Ba2HfS4 (I4/mmm): setting the minimum direct gap by biaxial strain in the (001) plane

This brief seeks the biaxial strain in the (001) plane that brings the minimum direct gap of Ba2HfS4 (I4/mmm) to 1.514 eV within 0.005 eV, using HSE06 in Quantum ESPRESSO. All structures were relaxed with r2SCAN before these calculations. Only the following settings can be calculated: -2.25, -1.5, -0.75 and 0 %.

First run: 1.547 eV at 0 %. The search began at one end of the range, where the value came out too high. Moving to the only side left, −0.75 % gives 1.517 eV. The result is close enough to the target, and no further runs are needed.